This section searches 11 crystals that contain vanadium for a minimum direct gap of 0.694 eV, with a tolerance of 0.080 eV. We compute the minimum direct gap of one candidate after another with PBEsol in VASP 6.6.1.

Earlier calculations give the formation energy of each candidate, as the following table lists.

| candidate | formation energy (eV/atom) |
|---|---|
| V2Zn2O7 (C2/m) | −2.08 |
| V2ZnCdS7 (C2) | −0.49 |
| TaVO5 (P4/nmm) | −2.66 |
| LuVO4 (I4_1/a) | −3.05 |
| VBS4 (I-4) | −0.43 |
| LuVS4 (I4_1/amd) | −1.17 |
| MgVAsO6 (Cm) | −2.05 |
| YVNi2Sn2 (R3m) | −0.44 |
| VGa3O7 (R3m) | −2.08 |
| VGaPb2O6 (Pmm2) | −1.83 |
| VZn3N3 (P6_3/mmc) | −0.26 |

The choice of the next candidate follows a trend seen in earlier results for crystals that contain vanadium: a higher formation energy mostly comes with a smaller minimum direct gap. The first candidate is VGaPb2O6, and its minimum direct gap comes out as 0.981 eV. Since the result exceeds the target, the next candidate has a higher formation energy. We take LuVS4 (−1.17 eV/atom) and find 0.651 eV. Here the result agrees with the target of 0.694 eV, which identifies this crystal as the one sought.